At which biaxial strain in the (0001) plane does AlGaIn2O6 (R3) reach a band gap of 1.919 eV, within 0.020 eV? This is answered with PBE calculations in ABINIT. Only the settings 0, +0.8, +1.6 and +2.4 % are available for calculation.

The search starts at 0 %, which gives 2.011 eV. At the starting setting, which lies at one end of the range, the value came out too high. All remaining candidates lie on one side of this setting. Of these, +0.8 % was run next. Its result is 1.912 eV. The deviation from 1.919 eV is within the tolerance. In total, the search took two runs.